The objective is to find, among 15 crystals that contain zinc, a crystal whose maximum zone-centre phonon frequency without LO shift is 299 cm⁻¹ within 20 cm⁻¹. Each candidate is calculated separately with SevenNet-0 in SevenNet. The candidates and their bulk modulus, as obtained in earlier calculations, are listed in the table below.

```
candidate	bulk modulus (GPa)
ZnGa4CdO8 (F-43m)	164.2
Zr6ZnPt (Pm-3)	101.5
Ba2Ca2Zn3HgO8 (P4/mmm)	76.4
ZnAl4CdO8 (Cm)	166.5
ZnSiN2 (R3m)	177.1
Y4ZnAs4O (P-43m)	60.3
ZnCuSi (P-62m)	113.1
ZnCd2HgTe4 (P3m1)	35.4
Mg4Zn3O7 (R-3m)	152.3
ZnCdO2 (P3m1)	106.6
Zn3AlAg3Sn (Pm)	65.8
Zr6ZnPd (Pm-3)	98.3
Mg3Zn2CdO6 (Pm)	113.1
ZnCrGaFe (P4mm)	127.3
Zn4HgS5 (R3m)	64.1
```

Among crystals that contain zinc, a higher bulk modulus has in earlier results mostly gone with a higher maximum zone-centre phonon frequency without LO shift. The choice of candidates is guided accordingly. A first calculation, for ZnSiN2, gives 946 cm⁻¹. To lower the result, the next crystal has a lower bulk modulus: Zn4HgS5, at 64.1 GPa. Its calculation gives 304 cm⁻¹. This crystal meets the target of 299 cm⁻¹ within the tolerance and is the one sought.